### Finding the biaxial strain in the (111) plane that gives Ba2HfTiO6 (Fm-3m) a chosen mean nearest-neighbour distance

We want to know the biaxial strain in the (111) plane at which Ba2HfTiO6 (Fm-3m) has a mean nearest-neighbour distance of 2.210 Å, to within 0.001 Å. The runs below were done with SevenNet-l3i5 in SevenNet 0.13.0. Results can be looked up for the settings 0, +0.5, +1 and +1.5 %, but not for any intermediate setting.

Starting at 0 %, we obtain 2.201 Å. We know that stretching a crystal usually moves its atoms apart. With the value too low, the next run uses +1 % and gives 2.207 Å.

A straight line through the last two runs reaches the target at about +1.50 %. The nearest setting available is +1.5 %, which gives 2.211 Å. The result lies within the tolerance, and no further runs are needed.

The table below lists every run described above, in the order in which it was made.

<table>
<tr><th>strain (%)</th><th>mean nearest-neighbour distance (Å)</th></tr>
<tr><td>0</td><td>2.201</td></tr>
<tr><td>1</td><td>2.207</td></tr>
<tr><td>1.5</td><td>2.211</td></tr>
</table>